Task: find which of 13 crystals of space group P1 that contain oxygen has a band gap of 3.12 eV, within 0.20 eV. The band gap is calculated for one candidate at a time, with mBJ in VASP. The crystal structures were relaxed beforehand with PBEsol. Known mean atomic mass for all candidates:

```json
[
  {"candidate": "Na2ZnSnO4", "mean atomic mass (u)": 36.8},
  {"candidate": "Si3GeAs4SeO", "mean atomic mass (u)": 55.2},
  {"candidate": "ZrHf2Si3O12", "mean atomic mass (u)": 40.2},
  {"candidate": "Si3GeSeN4O", "mean atomic mass (u)": 30.8},
  {"candidate": "Ti3GeN4O2", "mean atomic mass (u)": 30.4},
  {"candidate": "Y2TaNbO8", "mean atomic mass (u)": 48.3},
  {"candidate": "ZrSi2GeO8", "mean atomic mass (u)": 29.0},
  {"candidate": "ZrSi2GeN4O2", "mean atomic mass (u)": 30.8},
  {"candidate": "ZrSi3Sn2O12", "mean atomic mass (u)": 33.6},
  {"candidate": "SiGe3As4O2", "mean atomic mass (u)": 57.8},
  {"candidate": "Si3GeP4SeO", "mean atomic mass (u)": 37.6},
  {"candidate": "SiGe2PbN4O2", "mean atomic mass (u)": 46.9},
  {"candidate": "GaInP2N4O2", "mean atomic mass (u)": 33.5}
]
```

For crystals of space group P1 that contain oxygen, earlier results show a trend: those with a higher mean atomic mass mostly have a smaller band gap. The search uses this.

First candidate: Si3GeP4SeO. Its band gap is 1.27 eV.

Too low. Next is a crystal with a lower mean atomic mass: ZrSi2GeO8, at 29.0 u. It gives 6.64 eV.

A linear estimate puts the target at about 34.6 u in mean atomic mass. The nearest candidate left is ZrSi3Sn2O12, with 33.6 u. Result: 4.30 eV.

Linear estimate from the last two results: mean atomic mass near 35.9 u. Closest remaining candidate: Na2ZnSnO4, at 36.8 u. Result: 3.13 eV.

This crystal fits the target 3.12 eV. The search ends here, after four runs.